The question is which pressure gives CaSnCl4 (P4/nmm) a density of 3.614 g/cm³, with a tolerance of 0.020 g/cm³. rev-vdW-DF2 calculations in VASP settle it. Runs are restricted to 0, 1, 2, 3 and 4 GPa, and the search is confined to these settings.

First, 0 GPa: the run gives 3.247 g/cm³. It is known that pressure raises the density. Because the current value is too low, the next run used 1 GPa and obtained 3.389 g/cm³.

A linear estimate puts the target at roughly 2.6 GPa, so the next run is at 3 GPa, the closest setting. It gives 3.606 g/cm³. That result is within the tolerance, and the search stops after three runs.